**Finding the share of In replaced by Y that gives ScAlInN3 (P3m1) a target lattice parameter a**

For ScAlInN3 (P3m1), the lattice parameter a should come to 3.1127 Å, within 0.0030 Å. Calculations with PET-OMAD-S in UPET determine the share of In replaced by Y needed. Calculations are available only at the following settings: 0, 33.3, 66.7 and 100 %.

Starting at 66.7 %, the run gives 3.1412 Å.

The value is above the target, but the direction is not yet known, so we try 0 %. This gives 3.1145 Å.

The result is close enough to the target of 3.1127 Å, and the search stops here.